We wish to determine the biaxial strain in the (11-20) plane for which Si (P6_3/mmc) has a density of 2.46 g/cm³, allowing a tolerance of 0.01 g/cm³. Each trial is a calculation with LDA, carried out in ABINIT. Only the settings -3.6, -2.4, -1.2 and 0 % may be used for runs. Intermediate values are not accessible.

At 0 %, the initial run gives 2.38 g/cm³. Because stretching a crystal usually lowers its density, a result that is too low tells us on which side of the current setting to look. The next run uses −2.4 % and yields 2.46 g/cm³. The result therefore meets the target within the tolerance. In total, two runs were needed.